## A search of films that contain carbon for a chosen surface energy

This entry searches 9 films that contain carbon for one whose surface energy is 0.709 J/m² to within 0.100 J/m². Candidates are calculated one after another with r2SCAN+D3(BJ), using the unnamed code. For each candidate the mean nearest-neighbour distance is already known from earlier calculations, and these values are collected in the following table.

| candidate | crystal structure | film | mean nearest-neighbour distance (Å) |
|---|---|---|---|
| TaNbC2(110) | P4/mmm | 4.5 Å | 2.137 |
| Mg3RuC4(100) | Immm | 5.1 Å | 1.778 |
| ZnCN2(110) | I-42d | 12.4 Å | 1.396 |
| TaC(110) | rock salt | 11.0 Å | 2.171 |
| RbSrCO3F(11-20) | P-6m2 | 13.2 Å | 1.837 |
| TiV2C2(11-20) | R-3m | 10.3 Å | 1.980 |
| CdCN2(10-10) | R-3m | 4.1 Å | 1.471 |
| CO2(001) | P4_12_12 | 8.5 Å | 1.324 |
| SiC(100) | C2/m | 5.0 Å | 1.684 |

Earlier results for films that contain carbon show that those with a larger mean nearest-neighbour distance mostly have a higher surface energy, and this guides the choice of candidates.

The calculation for TaC(110), the first candidate, yields a surface energy of 3.932 J/m². The value is too high, which points to a smaller mean nearest-neighbour distance. The next choice, CdCN2(10-10) at 1.471 Å, yields 1.162 J/m². A linear estimate through the previous two points places the target at a mean nearest-neighbour distance near 1.357 Å. Of the untried candidates, CO2(001) with 1.324 Å lies closest and comes out at -0.409 J/m². Following a straight line through the last two results, the target should lie at a mean nearest-neighbour distance of about 1.429 Å. The nearest candidate still available is ZnCN2(110), with 1.396 Å, and it gives 0.523 J/m². After four runs, the closest result remains that of ZnCN2(110), at 0.523 J/m². The search rule and the values obtained so far indicate that the wanted crystal has a mean nearest-neighbour distance between 1.396 Å and 1.471 Å, and as no untried candidate lies in that range, the search ends without a match.